At which biaxial strain in the (001) plane does the minimum direct gap of GeBr4 (P-43m) reach 2.01 eV, to within 0.01 eV? Calculations with rev-vdW-DF2 in VASP are used to find out. A run may be requested at 0, +1.5, +3 and +4.5 %, but not at any other setting.

The search starts at 0 %. The result there is 1.95 eV. With the first run already at an end of the range and its value too low, there was just one direction left to go. Moving that way to +1.5 % gave 2.01 eV. That is close enough to the target to count, and the search ends here.